### Finding the biaxial strain in the (110) plane that gives Cr2FeRuN (P4/mmm) a wanted density of states near the Fermi level

We want the density of states near the Fermi level of Cr2FeRuN (P4/mmm) to be 1.089 states/eV per atom, within 0.004 states/eV per atom, and vary the biaxial strain in the (110) plane to get there. The calculations use r2SCAN+rVV10 in VASP. Structural relaxation was done first, with PBEsol, and the calculations here were run on the resulting structures. Only the following settings can be run: -1, 0, +1 and +2 %.

The first run, at +2 %, gives 1.169 states/eV per atom. Next run: +1 %, which gives 1.135 states/eV per atom. It was chosen because the first run used a setting at one end of the range and gave too high a value, so all remaining candidates lie on one side.

A straight line through the last two runs reaches the target at about −0.4 %. The nearest available setting is 0 %, which gives 1.108 states/eV per atom. From the last two results, a straight line meets the target at roughly −0.7 %. The run at −1 %, the closest available, gives 1.087 states/eV per atom. This is within the tolerance, so the search stops here.